Mean nearest-neighbour distance of Zn2SiSnO6 (R3) as a function of biaxial strain in the (0001) plane

At which biaxial strain in the (0001) plane does Zn2SiSnO6 (R3) reach a mean nearest-neighbour distance of 1.903 Å, within 0.002 Å? Runs with MACE-MPA-0 in MACE 0.3.16 answer this. The available settings are -2.4, -1.2, 0, +1.2 and +2.4 %, and no others can be run.

Starting at 0 %: 1.895 Å.

Current result: too low. Because stretching a crystal usually moves its atoms apart, +1.2 % is the setting to try next. The run gives 1.904 Å.

That meets the target of 1.903 Å within tolerance. Search closed after two runs.